Which of 10 crystals that contain selenium has a minimum direct gap of 3.78 eV, within 0.05 eV? The minimum direct gap is calculated for one candidate at a time with HSE06 in VASP. Before these calculations, all crystal structures had been relaxed with r2SCAN. Known beforehand is the mean atomic mass of every candidate:

| candidate | structure | mean atomic mass (u) |
|---|---|---|
| Sc2Ge2Te4Se | Cm | 92 |
| Al4Cu2AsPSe4 | C222 | 55 |
| ZnCu2GeSe4 | I-42m | 73 |
| Mg4BeSe5 | I-4 | 50 |
| In2Se3 | Pnma | 93 |
| Sc2GeTe3Se | Imm2 | 89 |
| SnPb2Te2Se | Imm2 | 145 |
| MgSnSe3 | R-3 | 76 |
| Pb8SeS7 | P2/m | 123 |
| Zr2Sn2SeS7 | Cm | 60 |

In crystals that contain selenium, mean atomic mass and minimum direct gap mostly move in opposite directions, according to earlier results. So a higher mean atomic mass points to a smaller minimum direct gap. This guides the choice.

1. Sc2GeTe3Se goes first and gives 1.07 eV.
2. The result lies below the target. Next is Mg4BeSe5, with a lower mean atomic mass of 50 u. It gives 3.75 eV.

This meets the target. Mg4BeSe5 has 3.75 eV, against 3.78 eV.